The target for V3Ga (Pm-3n) is a volume per atom of 12.620 Å³, within 0.050 Å³. The setting to find is the pressure, and PBE calculations in Quantum ESPRESSO 7.5 are used for it. Calculations can be done at 0, 4, 8 and 16 GPa and at no other setting.

We start at 4 GPa and get 13.393 Å³.

So far the result is too high. We know that pressure lowers the volume per atom. That points to 8 GPa, which gives 13.122 Å³.

A linear estimate from the last two points puts the target near 15.4 GPa. We run the closest available setting, 16 GPa, and get 12.648 Å³.

That is within the tolerance, so the search stops here.